This search concerns SrS (rock salt) and its mean nearest-neighbour distance. The target is 3.015 Å, with a tolerance of 0.001 Å. The setting to vary is the strain along [001] under uniaxial stress, and the runs use r2SCAN in GPAW 26.7.0. The only settings that can be computed are 0, +1, +2 and +3 %.

At 0 %, the first run gives 3.022 Å. With the starting setting at the edge of what is available and its result above the target, the search can only proceed in one direction. It moves to +2 %, where the calculation returns 3.014 Å.

The result lies within the tolerance. The search took two runs in total. An interpolation between the runs puts exactly 3.015 Å at about +1.75 %.